For AlN (wurtzite), we look for the biaxial strain in the (0001) plane at which the density comes to 3.339 g/cm³, within 0.006 g/cm³. Each run is a calculation with PBEsol+D3(BJ) in Quantum ESPRESSO. Calculations are available only at the following settings: -2.4, -1.6, -0.8 and 0 %.

We start at 0 % and obtain 3.305 g/cm³. The value so far is too low. Since stretching a crystal usually lowers its density, the next setting should lie on the side this indicates, so we try -0.8 %. It gives 3.341 g/cm³. This lies close enough to the target, and we stop here. For exactly 3.339 g/cm³, interpolation between the runs gives about -0.756 %.